## Selection among crystals of space group Fd-3m by density of states near the Fermi level

The target is a density of states near the Fermi level of 1.741 states/eV per atom, with a tolerance of 0.060 states/eV per atom, and the candidates are 8 crystals of space group Fd-3m. Their density of states near the Fermi level is calculated individually with LDA in FLEUR. The crystal structures had previously been relaxed with PBEsol. For all candidates the mean atomic mass is available in advance. It is listed below.

| candidate | mean atomic mass (u) |
|---|---|
| Ir | 192.2 |
| LiCd | 59.7 |
| LiTl | 105.7 |
| LiGa | 38.3 |
| LiAl | 17.0 |
| Co | 58.9 |
| Cu | 63.5 |
| Pd | 106.4 |

Among crystals of space group Fd-3m, a higher mean atomic mass has mostly gone with a higher density of states near the Fermi level in earlier results, and the choice is made accordingly.

1. The first calculation, for LiTl, yields a density of states near the Fermi level of 0.307 states/eV per atom.
2. Too low a result calls for a higher mean atomic mass. The candidate Ir, at 192.2 u, gives 1.726 states/eV per atom.

The crystal thus meets the target of 1.741 states/eV per atom, and no further candidate is examined.